Search over strain along [0001] under uniaxial stress for the mean nearest-neighbour distance of DyY (WC type)

Which strain along [0001] under uniaxial stress brings the mean nearest-neighbour distance of DyY (WC type) to 3.453 Å, within 0.002 Å? LDA calculations in VASP 6.6.1 are made at several settings to find out. Runs are available only at 0, +0.8, +1.6 and +2.4 %.

The search starts at +1.6 %, which gives 3.437 Å. So far the value was too low. The next setting, +2.4 %, lies on the side indicated by the fact that stretching a crystal usually moves its atoms apart. Its result was 3.453 Å. This is within the tolerance. The search ends after two runs.